The task is to find the thickness of a film with (0001) faces at which SiO2 (P3_221) has a band gap of 3.85 eV. A result within 0.01 eV counts. We use PBEsol+D3 in SIESTA 5.4.2. Before these calculations, each structure was relaxed with PBEsol. We can only run the calculation at a fixed set of settings. These are 7.3, 9.1, 10.9 and 12.7 Å.

We begin with a run at 10.9 Å. It returns 3.82 eV. Too low. We need a second point to see which way the value moves. At 9.1 Å it is 3.78 eV.

That step made things worse. We switch to the other side and test 12.7 Å. It returns 3.85 eV. That is within the tolerance, so the search ends.